## Volume per atom search among crystals that contain titanium

Candidates: 11 crystals that contain titanium. Target volume per atom 12.241 Å³ ± 0.400 Å³. One calculation per candidate, r2SCAN+SOC, the unnamed code.

Mean atomic mass of each candidate, already known:

| candidate | mean atomic mass (u) |
|---|---|
| Sr2TiO4 (I4/mmm) | 41 |
| Zr4Ti4CdAg3 (I4mm) | 83 |
| HfTi2N3 (P2_1/m) | 53 |
| Ti2CN (Pmmn) | 30 |
| LiTi2BiO6 (R3) | 41 |
| Ti2N (rutile) | 37 |
| LaTiAl4 (P6/mmm) | 49 |
| TiNb2Si6 (C222) | 45 |
| Ti2TaGe6 (C222) | 79 |
| TiW (Fd-3m) | 116 |
| Ti2AlRu (P3m1) | 56 |

Previous results for crystals that contain titanium: higher mean atomic mass, mostly larger volume per atom. Used to order the candidates. Run 1, LaTiAl4: volume per atom 20.121 Å³. Too high, so the search moves to a lower mean atomic mass. Ti2CN, with 30 u, gives 9.792 Å³. Estimate by straight line: mean atomic mass ≈ 35 u. Next Ti2N (37 u): 12.269 Å³. Accepted as the crystal looked for. Total: three runs.